The goal is a density of 9.437 g/cm³, to within 0.300 g/cm³, among 12 crystals of space group P4mm. Candidates are calculated one after another with MACE-MPA-0 in MACE.

The mean atomic mass of each candidate is already known:

| candidate | mean atomic mass (u) |
|---|---|
| BaSrTaSnO6 | 62 |
| ZrTaZnPd | 111 |
| TaWSi3Ge | 87 |
| K2TaNbO6 | 45 |
| MnCoPtRu | 103 |
| LiTi2Ag | 53 |
| Ta4CBr | 136 |
| YSc4GaN6 | 35 |
| Al3NiCuIr | 66 |
| KSbSO2 | 45 |
| Mn3Zn2Cr3C2 | 48 |
| KLaTiRuO6 | 42 |

The mean atomic mass serves as a guide here, since earlier results for crystals of space group P4mm show that a higher mean atomic mass mostly comes with a higher density.

1. The calculation for Mn3Zn2Cr3C2, the first candidate, yields 6.824 g/cm³.
2. Below the target. Next is TaWSi3Ge, whose mean atomic mass is higher at 87 u, with a result of 10.004 g/cm³.
3. Since that is too high, BaSrTaSnO6, with a lower mean atomic mass of 62 u, is next. Result: 7.047 g/cm³.
4. Too low, so next comes a crystal with a higher mean atomic mass: Al3NiCuIr, at 66 u. It gives 8.482 g/cm³.

After four runs, the search ends without a match. The results so far and the search rule place the wanted mean atomic mass between 66 u and 87 u, but none of the untried candidates falls in that range. The closest result was that of TaWSi3Ge, at 10.004 g/cm³.